This search looks for the biaxial strain in the (001) plane at which Ba2TiSnO6 (P4/mmm) has a band gap of 3.393 eV, within 0.040 eV. Each run uses GLLB-SC in GPAW. Geometries were taken from a PBE relaxation done beforehand. Runs are available only at 0, +1.5, +3 and +4.5 %.

The first setting is +3 %. It gives 3.635 eV.

This is too high. One run does not show which way to go, so a second run is made at +1.5 %. It gives 3.887 eV.

A linear estimate from the last two runs puts the target near +4.4 %. The closest setting is +4.5 %, which gives 3.396 eV.

This value lies close enough to the target of 3.393 eV. The search is complete.